For GaInP2 (P3m1), the question is which strain along [0001] under uniaxial stress brings the volume per atom to 23.07 Å³, within 0.03 Å³. Runs with PBEsol in VASP 6.6.1 settle it. For this question the available settings are 0, +1.2, +2.4 and +3.6 %, and the answer must be drawn from among them.

At 0 %, the starting point, the result is 22.68 Å³. It helps here to recall that stretching a crystal usually gives it more volume. The value obtained so far is too low, so the next run uses +1.2 %, on the side this indicates, and yields 22.84 Å³. A linear estimate from the last two runs places the target near +2.9 %. We take the nearest available setting, +2.4 %, and obtain 23.01 Å³. The step was in the right direction but too short. A run further on, at +3.6 %, gives 23.18 Å³. The search ends without a setting that meets the tolerance. The neighbouring settings +2.4 % and +3.6 % give results on either side of 23.07 Å³, and of these +2.4 % comes closest, with 23.01 Å³. Interpolating linearly between them places the target at about +2.8 %.